Calculations with PBE in VASP 6.6.1 were used to establish the share of B replaced by C at which CrWB8 (C2/m) attained a lattice parameter c of 7.4427 Å, with a tolerance of 0.0020 Å. The grid of settings comprised 0, 4.17, 6.25 and 12.5 % only.

Starting at 4.17 %, we obtained 7.4235 Å. As the first result lay below the target and its dependence on the setting was not yet known, the next run was made at 0 %. This gave 7.4437 Å. This lay close enough to the target of 7.4427 Å, and the search stopped after two runs. An interpolation of the results indicated that exactly 7.4427 Å would be obtained at roughly 0.21 %.